Search over 11 crystals that contain germanium. Target density: 2.985 g/cm³ within 0.200 g/cm³. Each candidate is a separate PBE calculation in VASP.

Already available for all candidates: the mean atomic mass.

| candidate | structure | mean atomic mass (u) |
|---|---|---|
| Ni2PdRuSi2Ge2 | Pm | 66 |
| SrGeCO | P3m1 | 47 |
| Si2Ge3C3 | R3m | 39 |
| MnFeNi2Ge2 | P-6m2 | 62 |
| CrGeTe2 | P-3m1 | 95 |
| ZrNbGe2S8 | Immm | 49 |
| Si4Ge | Cm | 37 |
| TaSiGeC | R3m | 73 |
| Si3Ge | R3m | 39 |
| Mn3Ge | Cu3Au type | 59 |
| ZrTiSiGe | Pmmm | 60 |

Guide for this search: among crystals that contain germanium, those with a higher mean atomic mass mostly have a higher density. This comes from earlier results.

First: Ni2PdRuSi2Ge2. Result: 7.807 g/cm³. The value is too high, so the search moves to a lower mean atomic mass. Si4Ge has 37 u, and its result is 2.925 g/cm³. This is the crystal that was looked for. The search ends here.